# Searching among crystals of space group Fm-3m for a chosen effective hole mass

The aim is to find which of 13 crystals of space group Fm-3m has an effective hole mass of 0.33 mₑ, within 0.04 mₑ. The effective hole mass is calculated with LAK in VASP, one candidate at a time.

Previous calculations supply the band gap of all candidates, as shown in the table below.

```
candidate   band gap (eV)
Cs2AgSbCl6           1.94
Ca2ZrTiO6            3.10
La2ScBiO6            0.46
Cs2AgSbBr6           1.38
Sr2ZrTiO6            3.01
Cs2AgSbI6            0.74
Sr2HfPbO6            3.00
Sr2SnPbO6            0.39
Ca2ZrPbO6            3.25
Ca2TiPbO6            2.42
Sr2TiPbO6            2.11
ScTaSn2O6            2.45
Cs2AgAsCl6           1.75
```

Among crystals of space group Fm-3m, a larger band gap has mostly gone together with a larger effective hole mass in earlier results, and the search uses this as a guide. The first candidate is Sr2HfPbO6, and its effective hole mass comes out as 1.30 mₑ. The value is above the target. The next candidate therefore has a smaller band gap: Cs2AgSbI6, at 0.74 eV, gives 0.34 mₑ. This crystal meets the requirement, and the search is complete after two runs.